Among 10 crystals that contain germanium, we are looking for a minimum direct gap of 2.7 eV, within 0.1 eV, calculating one candidate after another with r2SCAN in VASP. Before these calculations, we relaxed all structures with PBE. The mean atomic mass is already known for every candidate and is listed below.

| candidate | mean atomic mass (u) |
|---|---|
| SiGeO4 (Pmn2_1) | 27.45 |
| GeO2 (Pa-3) | 34.88 |
| Ga2SiGeO7 (Cm) | 32.01 |
| HfTiGe2O8 (Cmmm) | 41.63 |
| HfGeSn2O8 (P2/m) | 51.38 |
| Zr2HfGeO8 (P2/m) | 46.80 |
| Si3GeO8 (Cmmm) | 23.74 |
| GeSe2 (Fdd2) | 76.86 |
| In2SiGeO7 (Cm) | 40.21 |
| Zr3GeO8 (Amm2) | 39.52 |

For crystals that contain germanium, past results suggest that a smaller minimum direct gap usually comes with a higher mean atomic mass. We pick candidates with that in mind.

The first candidate is SiGeO4, and it gives 3.3 eV. That is too high, so we moved to a crystal with a higher mean atomic mass: Zr3GeO8, at 39.52 u. It gives 3.1 eV. To bring the value down to the target, we chose a crystal with a higher mean atomic mass, namely Zr2HfGeO8 at 46.80 u. The result is 2.7 eV. That matches the target of 2.7 eV, so this crystal is our answer and the search is done.